The goal is a maximum zone-centre phonon frequency without LO shift of 267 cm⁻¹ for WAs2 (C2/m), within 2 cm⁻¹. We look for the biaxial strain in the (010) plane that gives it. The runs use PBEsol in the unnamed code. The catch is that runs exist for -1.2, 0, +1.2 and +2.4 % and for nothing in between.

First try: 0 %. That gives 296 cm⁻¹. Too high. With only one point, the direction is unclear. A second run at +1.2 % gives 282 cm⁻¹. Use the last two points for a linear estimate. That gives about +2.5 %. The available setting nearest to it is +2.4 %, with 268 cm⁻¹. That is close enough to the target. The search took three runs.